### Al2SbAs (P4/mmm): mean nearest-neighbour distance against pressure

Target: mean nearest-neighbour distance of Al2SbAs (P4/mmm) at 2.7331 Å ± 0.0020 Å. Variable: pressure. Method r2SCAN, program VASP. Runs are available only at 0, 1, 2 and 4 GPa.

Start at 0 GPa. Result: 2.7464 Å. The result is too high, and pressure usually brings the atoms closer together. That points to 2 GPa, which was run next and gives 2.7217 Å.

From a linear fit to the last two runs, target near 1.1 GPa. Closest setting 1 GPa gives 2.7337 Å. That meets the tolerance. No further runs needed.